At what biaxial strain in the (001) plane does PbTiO3 (P4mm) reach an electronic permittivity of 7.2, to within 0.1? I run PBEsol calculations in VASP to answer that. The available runs cover -1, 0, +1 and +2 %, with nothing in between.

Starting at +1 %, I get a value of 7.4. That is too high, and one run does not tell me which way to go, so I make a second run at -1 %. It gives 6.9. A straight line through the last two results points to about +0.2 %. I run 0 %, the closest setting available, and it gives 7.2. It falls within the tolerance, which ends the search after three runs.